We calculate the substitution energy of 12 bismuth-doped crystals one by one with PBEsol in the unnamed code until one reaches 1.5 eV within 0.2 eV.

Earlier calculations give the distance to the site's neighbours for each candidate, as the table lists.

| candidate | crystal structure | defect | mean distance to neighbours (Å) |
|---|---|---|---|
| AlAs | zinc blende | Bi-doped, cell of 54 atoms | 2.64 |
| CuAgHgSiSe4 | I-4 | Bi-doped, cell of 32 atoms | 2.85 |
| In2S3 | R-3c | Bi-doped, cell of 40 atoms | 2.76 |
| Sr2SnO4 | Cmce | Bi-doped, cell of 28 atoms | 2.20 |
| ScTaO4 | P2/c | Bi-doped, cell of 24 atoms | 2.11 |
| HfTi2WO8 | Pmm2 | Bi-doped, cell of 24 atoms | 2.25 |
| AlGa2As3 | Imm2 | Bi-doped, +0.75% biaxial strain in the (001) plane, cell of 30 atoms | 2.66 |
| CuAgHgSnS4 | I-4 | Bi-doped, cell of 32 atoms | 2.63 |
| CdTe | P3_121 | Bi-doped, cell of 24 atoms | 2.83 |
| SiS2 | I-42d | Bi-doped, cell of 48 atoms | 2.59 |
| Pb3O4 | Pbam | Bi-doped, cell of 28 atoms | 2.26 |
| SiGeSn2 | P3m1 | Bi-doped, cell of 32 atoms | 2.76 |

The search relies on earlier results for bismuth-doped crystals, in which a larger distance to the site's neighbours mostly comes with a lower substitution energy.

The search begins with Bi-doped In2S3. Its substitution energy is 0.8 eV. The last value lies below the target, so the next candidate needs a smaller distance to the site's neighbours. We choose Bi-doped AlGa2As3 (2.66 Å), which gives 1.1 eV. A linear estimate from the last two results suggests a distance to the site's neighbours of roughly 2.53 Å. The closest remaining candidate is Bi-doped SiS2, with 2.59 Å, whose calculation yielded 2.7 eV. By linear estimate from the last two results, the target lies near a distance to the site's neighbours of 2.64 Å. The closest remaining candidate, Bi-doped AlAs at 2.64 Å, gives 1.5 eV. With this result the crystal matches 1.5 eV, and the search stops after four runs.